**CuAuSn2 (Pnnm): setting the density of states near the Fermi level by thickness of a film with (010) faces**

Goal: find the thickness of a film with (010) faces at which the density of states near the Fermi level of CuAuSn2 (Pnnm) reaches 0.404 states/eV per atom, within 0.007 states/eV per atom. Calculations with PBEsol in Quantum ESPRESSO 7.5 are used to answer this. Of all possible settings, only 3.6, 7.3, 10.9 and 14.6 Å can be used in a run.

First run at 7.3 Å: 0.512 states/eV per atom. That is too high, and one run does not show which way to move, so a second run goes at 10.9 Å. It gives 0.429 states/eV per atom. Going further in the same direction, to 14.6 Å, gives 0.403 states/eV per atom, since the last step did not go far enough. That is within tolerance, so the search stops here.